This page records a search for the thickness of a film with (110) faces that brings the electron affinity of AlN (zinc blende) to 2.724 eV (tolerance 0.010 eV), using HSE06@PBE as implemented in GPAW. All calculations start from structures relaxed with PBE. The available settings are limited to 6.2, 7.8, 9.3 and 10.9 Å.

The search begins at 9.3 Å, where the result is 2.779 eV.

A second run at 7.8 Å is needed to find the direction, since the value so far is too high. It returns 2.874 eV.

Since the last change was in the wrong direction, 10.9 Å is tried instead and yields 2.728 eV.

As this lies within the tolerance around the target value, 2.724 eV, the search stops here after three runs.